# The biaxial strain in the (100) plane at which GeSnO4 (P2/c) reaches a given minimum direct gap

The runs below search for the biaxial strain in the (100) plane that gives GeSnO4 (P2/c) a minimum direct gap of 1.924 eV, allowing 0.020 eV either way. They were done with optB88-vdW in CP2K. The crystal structures had been relaxed with r2SCAN before these calculations were made. The settings covered by the runs are -3.6, -2.4, -1.2 and 0 %. No other settings can be checked with this data.

The first setting tried is 0 %, and the result is 1.766 eV. The first run used a setting at one end of the available range, and its value came out too low. Only settings on one side of it remain, so the next run uses -2.4 %. It gives 2.043 eV. Drawing a straight line through the last two results puts the target near -1.4 %. The closest setting that can be used is -1.2 %, and it gives 1.925 eV. Since this falls within the tolerance, the search is complete.